### Finding a set Debye temperature among crystals that contain zinc

This entry searches 13 crystals that contain zinc for one with a Debye temperature of 173.20 K, within 4.00 K. Candidates are calculated one by one with Stillinger-Weber in LAMMPS. Mean nearest-neighbour distance for each candidate, from earlier calculations:

| candidate | structure | mean nearest-neighbour distance (Å) |
|---|---|---|
| Zn2Cd2Te2SeS | Pmm2 | 2.5245 |
| Zn2CdHgTe2Se2 | Pm | 2.5484 |
| ZnHgSe2 | P-4m2 | 2.5108 |
| ZnCd3HgSe5 | Cm | 2.5578 |
| ZnCd3TeSe2S | Amm2 | 2.5614 |
| Zn5HgTe5S | Cm | 2.5665 |
| Zn2Hg2Te3S | Pmm2 | 2.5586 |
| Zn2TeSe | Pmc2_1 | 2.5123 |
| ZnCd3Se4 | Pm | 2.5400 |
| Zn2CdTeS2 | P3m1 | 2.4487 |
| ZnHgTeSe | Pmm2 | 2.5658 |
| ZnCdHgTe3 | Cm | 2.6991 |
| Zn3HgTeSe3 | Cm | 2.5085 |

For crystals that contain zinc, earlier results indicate that the Debye temperature is mostly lower where the mean nearest-neighbour distance is larger. The search uses this to decide which candidate to try.

ZnHgTeSe is calculated first. It gives 188.32 K.

Too high, so the search moves to a larger mean nearest-neighbour distance. Zn5HgTe5S has 2.5665 Å and gives 215.76 K.

The result for Zn5HgTe5S moved away from the target, against the rule of thumb. So the mean nearest-neighbour distance is not all that counts. The search goes on. Since the value is too high, the next choice is ZnCdHgTe3, with a larger mean nearest-neighbour distance of 2.6991 Å. The calculation returns 172.86 K.

That matches 173.20 K. Search done after three runs.